At which biaxial strain in the (100) plane does the in-plane stress of SiGeN2O (P2_1) reach −5.80 GPa, within 0.60 GPa? We answer this with SevenNet-0 calculations in SevenNet. Only the settings -3, -1.5, +1.5 and +3 % are available, so the search is limited to these values.

At +1.5 %, the first result is 3.09 GPa. Because more stretching needs more tensile stress and the current value is too high, the next setting to try is −1.5 %. This yields −3.05 GPa. The linear estimate from the last two runs puts the target near −2.8 %. We run at −3 %, the closest setting available, and get −6.08 GPa. The value lies within the tolerance of the target, so no further runs are needed.